Lattice parameter a of BeSe (zinc blende) as a function of share of Se replaced by I

At which share of Se replaced by I does the lattice parameter a of BeSe (zinc blende) come to 5.1309 Å, within 0.0040 Å? I used PBEsol calculations in the unnamed plane-wave code to find out. The answer has to come from runs at 0, 3.7, 6.25 and 12.5 %, as I cannot run at any other setting.

At 6.25 %, the first run gives 5.1617 Å. Since the result is too high and one run cannot show the direction, I ran a second calculation at 12.5 %. The result is 5.2011 Å. Taking the last two runs and joining them by a straight line gives about 1.4 % for the target. Running 0 %, the closest available, gives 5.1289 Å. With this result the search is finished, after three runs in total.